This memo reports a search for the pressure at which ZrO2 (P2_1/c) has a mean nearest-neighbour distance of 2.0869 Å, to within 0.0010 Å. All runs use rigid-ion Morse in LAMMPS. Runs are available only at 0, 3, 6 and 12 GPa.

First, at 0 GPa: 2.1099 Å.

So far the value is too high, and pressure usually brings the atoms closer together. On that basis 6 GPa is next. Outcome: 2.0989 Å.

On a linear estimate the target lies at about 12.5 GPa. Running at the nearest available setting, 12 GPa, yields 2.0870 Å.

This lies within tolerance of the target of 2.0869 Å, and the search ends after three runs.